### Adjustment of the volume per atom of PbTe (rock salt) by share of Te replaced by S

The aim is to determine the share of Te replaced by S for which PbTe (rock salt) attains a volume per atom of 31.39 Å³, within a tolerance of 0.40 Å³. The calculations are carried out in Quantum ESPRESSO with PBEsol. Calculations are available only at the following settings: 0, 25, 50, 75 and 100 %.

At 75 %, the initial calculation yields 27.80 Å³. Being too low, this value calls for a second run, since the direction cannot be inferred from one point. At 25 % the result is 31.64 Å³. This is close enough to the target of 31.39 Å³ to satisfy the tolerance. The search therefore ends, having required two runs.